The task is to pick, from 13 crystals of space group P-3m1, a crystal whose maximum zone-centre phonon frequency without LO shift is 483.65 cm⁻¹, give or take 20.00 cm⁻¹. Each candidate is calculated in turn with PBE, using the unnamed code.

Before we start, it helps to look at the known mean atomic mass of each candidate, listed below.

| candidate | mean atomic mass (u) |
|---|---|
| Ge2C | 52.4 |
| Ag3HBr2 | 80.7 |
| Ag2PtF6 | 58.3 |
| GaIn2SbAs2 | 95.2 |
| NbSn2O6 | 47.4 |
| Ta2NbO6 | 61.2 |
| Fe3Co2Ni | 57.3 |
| CdPb2Te2Se | 143.5 |
| SnPb2Te2Se | 144.5 |
| K2PtF6 | 43.0 |
| Mn3Ga2InNi6 | 64.3 |
| GaInCu2O4 | 47.0 |
| Cd2SnSe3 | 96.7 |

Among crystals of space group P-3m1, a higher mean atomic mass mostly goes together with a lower maximum zone-centre phonon frequency without LO shift, as earlier results show. This gives us a useful hint for choosing the next candidate.

First we take Ta2NbO6, for which the maximum zone-centre phonon frequency without LO shift is 595.05 cm⁻¹. The result is above the target. Moving to a higher mean atomic mass leads to Ag3HBr2, whose mean atomic mass is 80.7 u. The calculation gives 477.14 cm⁻¹. We can stop here: this crystal meets the target of 483.65 cm⁻¹.